Among 10 films with (001) faces that contain nickel, we look for one whose work function is 4.253 eV, to within 0.030 eV. Each candidate is calculated separately with optB88-vdW, using CP2K.

Before starting, it helps to recall the mean nearest-neighbour distance of the candidates, known from earlier calculations:

| candidate | film | mean nearest-neighbour distance (Å) |
|---|---|---|
| CoNi3Si4(001) | 11 Å, Co at the surface | 2.275 |
| NiSi(001) | 11 Å, Ni at the surface | 2.281 |
| Ni3IrSi4(001) | 11 Å, Ir at the surface | 2.299 |
| ZrHfNi2(001) | 8 Å, Zr at the surface | 2.586 |
| Al2NiCuAg(001) | 9 Å, Ni at the surface | 2.413 |
| Ni3PtSi4(001) | 11 Å, Pt at the surface | 2.300 |
| HfTiNi2(001) | 8 Å, Ti at the surface | 2.484 |
| HfNi3Si4(001) | 11 Å, Hf at the surface | 2.344 |
| HfNi(001) | 8 Å, Hf at the surface | 2.575 |
| Ni3PdSi4(001) | 11 Å, Pd at the surface | 2.294 |

The choice is guided by what earlier results show for films with (001) faces that contain nickel. Within this group, a larger mean nearest-neighbour distance mostly comes with a smaller work function.

1. Our starting candidate is Al2NiCuAg(001). Its work function turns out to be 4.729 eV.
2. The result is above the target. We therefore choose a candidate with a larger mean nearest-neighbour distance, namely ZrHfNi2(001) at 2.586 Å, and obtain 4.156 eV.
3. From a linear estimate based on the last two runs, the target should lie at a mean nearest-neighbour distance near 2.557 Å. The closest candidate left is HfNi(001), with 2.575 Å. Its result is 4.262 eV.

This crystal is the one we were looking for, so the search ends here.